Goal: find one of 9 films that contain tungsten with a density of states near the Fermi level of 0.610 states/eV per atom, within 0.030 states/eV per atom. Candidates are calculated one by one with PBE in VASP. The following table gives the known mean nearest-neighbour distance of the candidates. All values are from earlier calculations.

| candidate | crystal structure | film | mean nearest-neighbour distance (Å) |
|---|---|---|---|
| TaNbW3(110) | I4mm | 9.1 Å | 2.711 |
| NbWO4(100) | I-4m2 | 8.0 Å | 1.949 |
| WMoN2(100) | Imm2 | 8.6 Å | 2.126 |
| TiWSi4(110) | F222 | 8.2 Å | 2.489 |
| TaWMo(110) | Fmm2 | 3.9 Å | 2.519 |
| WMo2(001) | Fmmm | 6.7 Å | 2.681 |
| TiAl6W(010) | C2/m | 5.7 Å | 2.667 |
| VWN2(10-10) | P-3m1 | 9.7 Å | 2.054 |
| Ta2WMo2(010) | Cm | 4.5 Å | 2.596 |

In earlier results for films that contain tungsten, the mean nearest-neighbour distance and the density of states near the Fermi level mostly rise together. A larger mean nearest-neighbour distance points to a higher density of states near the Fermi level. This guides the search.

We start with VWN2(10-10). It gives 0.494 states/eV per atom. The result is below the target. Next is WMoN2(100), whose mean nearest-neighbour distance is larger, at 2.126 Å. It gives 0.586 states/eV per atom. The search is complete. This is the crystal it was looking for.